Finding the biaxial strain in the (001) plane that gives BaSrTi2O6 (Cm) the wanted minimum optical phonon frequency

This search concerns BaSrTi2O6 (Cm). We want the biaxial strain in the (001) plane at which its minimum optical phonon frequency is 94.7 cm⁻¹, within 1.0 cm⁻¹. All runs use PBEsol in the unnamed code. The available settings are 0, +1.5, +3 and +4.5 %. No other values can be used.

Run 1 is at +4.5 %. We get 71.4 cm⁻¹. Our first run took an end setting. The value came out too low. So we can only move in one direction. We try +1.5 % and get 89.7 cm⁻¹.

A linear estimate from the last two runs gives about +0.7 %. The nearest setting available is 0 %. There we get 95.1 cm⁻¹. The result is within the tolerance. The search is done.

The next table shows every run described above, in order.

\begin{tabular}{lr}
\hline
strain (\%) & min. optical phonon at Γ (cm⁻¹) \\
\hline
4.5 & 71.4 \\
1.5 & 89.7 \\
0 & 95.1 \\
\hline
\end{tabular}